Using SevenNet-0 in SevenNet 0.13.0, I searched for the strain along [100] under uniaxial stress at which Ba3Ti2SnO9 (Cmmm) has a density of 6.323 g/cm³, with a tolerance of 0.008 g/cm³. Because the available runs cover just -2.4, -1.2, 0, +1.2 and +2.4 %, the question can only be answered to the resolution of these settings.

Starting at 0 % gives a value of 6.252 g/cm³.

It is known that stretching a crystal usually lowers its density. As the result up to this point was too low, this pointed towards -1.2 %, which gave 6.290 g/cm³.

The last two runs, joined by a straight line, point to about -2.2 %. At -2.4 %, the closest setting to that, the value is 6.327 g/cm³.

This is close enough to 6.323 g/cm³ to meet the tolerance, and so the search ended.